Our goal is a heat capacity at 300 K of 23.93 J/(K·mol of atoms), within 0.20 J/(K·mol of atoms), among 12 crystals that contain tungsten. We compute the heat capacity at 300 K of one candidate after another with PBEsol in Quantum ESPRESSO 7.5.

The table lists the mean atomic mass of each candidate, which we already know.

```
candidate,mean atomic mass (u)
SrWS4 (I4_1/a),66.62
ReW (CsCl type),185.03
KW3 (Fm-3m),147.65
NbW3 (Fm-3m),161.11
WSiGe (I4mm),94.85
WPbO4 (I4_1/a),75.84
Nb3W (Fm-3m),115.64
SrWO4 (I4_1/a),55.91
WN (WC type),98.92
WP (WC type),107.41
CoW2B2 (Immm),89.65
NbW (CsCl type),138.37
```

Among crystals that contain tungsten, a higher mean atomic mass mostly goes with a higher heat capacity at 300 K, according to earlier results. This guides our next pick.

1. Our first choice, SrWS4, yields 22.94 J/(K·mol of atoms).
2. The value is too low. Next comes CoW2B2, whose mean atomic mass of 89.65 u is higher, and it gives 19.89 J/(K·mol of atoms).
3. Against the rule of thumb, CoW2B2 leaves us further from the target, which shows the limits of the mean atomic mass as a guide. Since the value lies below the target, we move to a higher mean atomic mass and take NbW3, at 161.11 u. It yields 23.86 J/(K·mol of atoms).

The result lies within the tolerance of the target, which makes this the crystal we seek.